In this exercise, the maximum zone-centre phonon frequency without LO shift of 11 crystals of space group I422 is calculated candidate by candidate with PET-OMAD-S in UPET 0.3.1, until one is found at 227.5 cm⁻¹ within 8.0 cm⁻¹.

Earlier calculations provide the bulk modulus for every candidate. These values are collected below.

| candidate | bulk modulus (GPa) |
|---|---|
| Na4MgCd | 13.65 |
| Na4MgCu | 15.34 |
| KNaAl2Te4 | 21.65 |
| Al4CuAu | 107.45 |
| PtRhPb4 | 83.61 |
| Ta4BC | 258.03 |
| ZnAl4Pd | 101.72 |
| Hf4ZnSi | 116.23 |
| Na4MgAg | 14.73 |
| Al4CuRh | 114.55 |
| HgRhPb4 | 66.57 |

Among crystals of space group I422, a higher bulk modulus has mostly gone together with a higher maximum zone-centre phonon frequency without LO shift in earlier results. We use this tendency to choose among the candidates. The first candidate is Na4MgCu. Its maximum zone-centre phonon frequency without LO shift comes out as 236.8 cm⁻¹. The result exceeds the target. We therefore turn to Na4MgCd, whose bulk modulus is lower at 13.65 GPa, and obtain 228.1 cm⁻¹. The value is within the tolerance of the target, and this crystal is the one sought.